### Tuning the volume per atom of AlIn2N3 (Cmc2_1) by biaxial strain in the (100) plane

The aim is to find the biaxial strain in the (100) plane at which the volume per atom of AlIn2N3 (Cmc2_1) reaches 13.83 Å³, within 0.02 Å³. This is determined by calculations with PW91 in VASP. The setting can take only the values -2.4, -1.6, -0.8 and 0 %, and no others are available for calculation.

Starting at 0 %, the calculation gives 13.96 Å³.

At this stage the result was too high. It is known that stretching a crystal usually gives it more volume. Accordingly, the search moved to -0.8 %, where the calculated value was 13.82 Å³.

This result lies within the tolerance, and the search ended.

Interpolation between the runs places exactly 13.83 Å³ at about -0.743 %.